Target: a volume per atom of 24.12 Å³ for SiGe2Sn (Pmm2), within 0.02 Å³. The setting to vary is the strain along [100] under uniaxial stress. All runs use LDA in GPAW 26.7.0. Settings are fixed in advance. They are -2.4, -1.6, -0.8 and 0 %, and runs are possible at these only.

The opening run uses 0 %. It yields 24.20 Å³.

So far the result is too high. Since stretching a crystal usually gives it more volume, the search moves to −0.8 %. That run gives 24.12 Å³. The result meets the target of 24.12 Å³ within the tolerance. The search stops after two runs.